At what biaxial strain in the (001) plane is the maximum zone-centre phonon frequency without LO shift of GaSb (zinc blende) equal to 226.14 cm⁻¹, within 0.60 cm⁻¹? LDA calculations in SIESTA give the answer. The search is limited to -2, -1, 0, +1 and +2 %, as runs at other settings are not possible.

The first run, at 0 %, gives 230.11 cm⁻¹. The result is too high, and a single run cannot tell which way to move. At +2 % it is 224.44 cm⁻¹.

A straight line through the last two runs reaches the target at about +1.4 %. The nearest available setting is +1 %, which gives 227.31 cm⁻¹. No setting meets the target. +1 % and +2 % are neighbours, and the target lies between their results, but neither is within the tolerance. The closest is +1 %, with 227.31 cm⁻¹. A straight line between the two results reaches 226.14 cm⁻¹ at about +1.4 %.